Which biaxial strain in the (11-20) plane gives Zn5CdSeS5 (P3m1) a strain normal to the plane of -1.033 %? A deviation of up to 0.200 % is accepted. The strain normal to the plane is calculated with Stillinger-Weber in LAMMPS. Only -2, -1, +1 and +2 % are open to calculation.

We start at -1 % and get 0.907 %.

The value so far is too high. Since a crystal that is stretched in a plane usually gets thinner across it, the next setting is +2 %. It gives -1.947 %.

A linear estimate from the last two points gives about +1.0 %. We run the closest available setting, +1 %, and get -0.950 %.

The target is -1.033 %, and this result lies within the tolerance. We stop here.

The runs, in the order they were carried out, are collected here.

```
strain (%)  normal strain (%)
-1                      0.907
2                      -1.947
1                      -0.950
```